We're looking through 12 crystals with the half-Heusler structure for a volume per atom of 22.26 Å³, with a tolerance of 0.20 Å³. The volume per atom of each candidate is calculated with r2SCAN+rVV10 in the unnamed plane-wave code as we go. Here is the mean atomic mass of each candidate, which is already known:

| candidate | mean atomic mass (u) |
|---|---|
| TiCoSb | 76 |
| ZrNiGe | 74 |
| ZnNiSb | 82 |
| YNiSb | 90 |
| InNiSb | 98 |
| TiNiGe | 60 |
| LuNiSb | 118 |
| ScAuSn | 120 |
| MgNiSb | 68 |
| NiSnSb | 100 |
| YPtSb | 135 |
| YNiBi | 119 |

Going by earlier results for crystals with the half-Heusler structure, those whose mean atomic mass is higher mostly have a volume per atom that is larger. That steers the next pick.

The search opens with ZnNiSb, with a volume per atom of 16.75 Å³. This undershoots. The search turns to ScAuSn, whose mean atomic mass is higher at 120 u. The result is 22.25 Å³. So this is the crystal we were looking for.